We search among 10 crystals that contain magnesium for one whose minimum direct gap equals 1.54 eV to within 0.10 eV. Each candidate is calculated in turn, using PBE+D3 in VASP. From earlier calculations, we know the formation energy of each candidate. The values are collected in the table below.

```
candidate   structure  formation energy (eV/atom)
Mg3As2          P-3m1                      -0.653
Mg3Cd3Se5S       P3m1                      -0.961
CaMgAsI          Pmm2                      -0.953
Mg3P2           Pn-3m                      -0.526
Mg3Sb2          Pn-3m                      -0.247
Mg4ZnO5          Immm                      -2.535
Mg4HgO5          Immm                      -2.191
CaMg4O5          Immm                      -2.799
Mg3ZnS4          Cmmm                      -1.298
Mg4CdO5          Immm                      -2.410
```

The choice of candidates is guided by what earlier results show for crystals that contain magnesium, namely that those with a higher formation energy mostly have a smaller minimum direct gap.

The search begins with CaMg4O5, which yields 4.18 eV. Being above the target, the result points toward a higher formation energy, so we calculate CaMgAsI (-0.953 eV/atom) and find 1.36 eV. From the last two points, a straight line reaches the target at a formation energy of about -1.071 eV/atom. We therefore calculate Mg3Cd3Se5S, whose formation energy of -0.961 eV/atom is closest, and obtain 1.21 eV. Mg3Cd3Se5S brings the value further from the target, contrary to the guide. The formation energy is therefore not all that counts, and the search continues. Being below the target, the result points toward a lower formation energy, so we calculate Mg3ZnS4 (-1.298 eV/atom) and find 1.45 eV. Because this result meets the target of 1.54 eV within the tolerance, this crystal is the one the search was after.